Finding the share of Zn replaced by Hg that gives ZnTe (zinc blende) a chosen density

My aim was to find the share of Zn replaced by Hg for which the density of ZnTe (zinc blende) comes to 6.9 g/cm³ with an accuracy of 0.1 g/cm³. I did this with Stillinger-Weber in LAMMPS. My calculations are limited to the settings 0, 25, 50, 75 and 100 %.

My first run, at 0 %, gave 5.6 g/cm³. The starting setting was already at the limit of the range, and the value was too low, so only one direction was left to search. The run with 50 % gave 7.0 g/cm³. The result is within the tolerance, which ended the search after two runs. From an interpolation between the runs, 6.9 g/cm³ itself would be reached at about 46.4 %.